# SrO (rock salt): solving for the pressure at a given volume per atom

For SrO (rock salt), which pressure brings the volume per atom to 17.215 Å³, within 0.100 Å³? Each trial is an r2SCAN calculation in GPAW. The available settings are 0, 5, 10 and 20 GPa. There are no runs at any other setting.

The first run is at 5 GPa and gives 16.460 Å³. We know that pressure lowers the volume per atom. With the current value too low, that points to 0 GPa, and the run there gives 17.271 Å³.

That meets the target of 17.215 Å³ within the tolerance, which ends the search. Exactly 17.215 Å³ lies at about 0.35 GPa, interpolated between runs.